Which of the 15 crystals of space group P1 has a formation energy of -2.8430 eV/atom? A result within 0.1000 eV/atom is accepted, and the formation energy is obtained for each candidate separately from SevenNet-l3i5+D3(BJ) calculations in SevenNet.

The following values of the mean nearest-neighbour distance are available from earlier calculations.

| candidate | mean nearest-neighbour distance (Å) |
|---|---|
| HfTi3Se8 | 2.5356 |
| Al5GaIn2Sb4As4 | 2.5332 |
| Si2GeSnO8 | 1.6997 |
| ZrSi3Sn2O12 | 1.7180 |
| Hf3TiSe8 | 2.6049 |
| Al4GaIn3N8 | 1.9481 |
| Al5Ga2InSb4As4 | 2.5261 |
| GeSnSe2S2 | 2.3261 |
| Mg3Ti2ZnSi2O12 | 1.7820 |
| ZrTi2Si3O12 | 1.6881 |
| Si11GeN16 | 1.7340 |
| Mo3Se2S4 | 2.4337 |
| Ba3SrSn4O8 | 2.2323 |
| ZrHf3O8 | 2.0816 |
| YTaBr7Cl | 2.5367 |

For crystals of space group P1, earlier results indicate that the formation energy is mostly higher where the mean nearest-neighbour distance is larger. This trend is used in choosing the next candidate. HfTi3Se8 is calculated first. The result is -1.0131 eV/atom. A value above the target calls for a crystal with a smaller mean nearest-neighbour distance. The choice falls on Al4GaIn3N8 (1.9481 Å), which yields -0.7823 eV/atom. The outcome for Al4GaIn3N8 moves away from the target, so the mean nearest-neighbour distance is seen to be an imperfect guide. The search is continued with the remaining candidates. Since the result exceeds the target, the next candidate should have a smaller mean nearest-neighbour distance. Si2GeSnO8 is chosen (1.6997 Å), and -2.1315 eV/atom is obtained. Since the result exceeds the target, the next candidate should have a smaller mean nearest-neighbour distance. ZrTi2Si3O12 is chosen (1.6881 Å), and -2.8904 eV/atom is obtained. The search is concluded here, as this crystal gives the required value.